Looking through crystals that contain zinc for a wanted effective electron mass

Using vdW-DF-C09 in SIESTA, calculate the effective electron mass of 12 crystals that contain zinc one by one until one comes to 0.60 mₑ within 0.02 mₑ. Geometries: taken from a prior relaxation with PBEsol.

Band gap for each candidate, from earlier calculations:

| candidate | structure | band gap (eV) |
|---|---|---|
| Zn5Te4S | R3m | 0.7 |
| ZnS | P6_3mc | 2.4 |
| ZnGeN2 | R-3m | 0.8 |
| Ta2Zn3CdN6 | C2 | 1.5 |
| ZnCdSe2 | P6_3mc | 0.8 |
| TaZnCdN3 | C2/m | 1.1 |
| ZnPbSb4O12 | P-31m | 1.8 |
| MgZnSn2O6 | R3 | 2.0 |
| Zn2CdHgTe4 | R3m | 0.4 |
| ZnGeSn2O6 | R3 | 1.9 |
| MgZn4Se4S | R3m | 1.6 |
| La2TiZnO6 | Fm-3m | 2.5 |

In earlier results for crystals that contain zinc, a larger effective electron mass was mostly found together with a larger band gap. This steers the choice.

First candidate: ZnPbSb4O12, effective electron mass 0.32 mₑ. Since the last result is too low, tried La2TiZnO6 (a larger band gap, 2.5 eV) and got 0.60 mₑ. La2TiZnO6 gives 0.60 mₑ, close enough to 0.60 mₑ. Stopping here, two runs in all.